For BaSrTiSnO6 (Pmmm), we seek the pressure that brings the lattice parameter c to 5.67 Å, allowing a deviation of 0.01 Å. The values come from UPET calculations with PET-OMat-S+D3(BJ). Calculations are available at 0, 2.5, 5 and 7.5 GPa and at no other settings.

Starting at 0 GPa gives a value of 5.72 Å. With the current result too high, the next step follows from the fact that pressure usually shortens the lattice parameters. That step is 2.5 GPa, and its value is 5.69 Å. A straight line through the last two runs reaches the target at about 4.2 GPa. The nearest available setting is 5 GPa, which gives 5.67 Å. With this result inside the tolerance, the search stops here, having taken three runs.